We determine the shear strain between [11-20] and [1-100] at which TaC (WC type) has a mean nearest-neighbour distance of 2.240 Å. The tolerance is 0.001 Å. Calculations use LDA as implemented in VASP. Calculations are available only at 0, +1.12, +2.25 and +3.38 %.

At 0 %, the first calculation yields 2.247 Å. The opening run, at an extreme setting, returns too high a value. This leaves settings on one side only. With +2.25 %, the result is 2.241 Å. This is within the tolerance, so no further run is needed.